We have 9 crystals that contain scandium and want one whose formation energy is −0.92 eV/atom, plus or minus 0.09 eV/atom. One candidate at a time, we calculate it with LDA in CP2K. Earlier calculations give us the volume per atom for each candidate. They are collected here:

| candidate | structure | volume per atom (Å³) |
|---|---|---|
| Sc2Al2GaP5 | Imm2 | 21.650 |
| Sc3AlN4 | Pm-3m | 10.312 |
| ScFeBiSbO6 | R3 | 12.662 |
| ScInO3 | Cm | 12.249 |
| ScAlO3 | R-3 | 9.723 |
| ScBAs2 | P3m1 | 17.304 |
| ScBi2SbSe6 | R3m | 25.785 |
| Sc2GaIn2N5 | Imm2 | 11.234 |
| Sc3AsTe5Se | Cm | 24.092 |

The choice is guided by earlier results for crystals that contain scandium, in which a larger volume per atom mostly came with a higher formation energy.

First we calculate ScBi2SbSe6. The result is −0.64 eV/atom. We're over the target, so the next candidate should have a smaller volume per atom. Sc3AsTe5Se has 24.092 Å³, and it comes out at −0.92 eV/atom. This is close enough to the target of −0.92 eV/atom, so the search can stop with this crystal.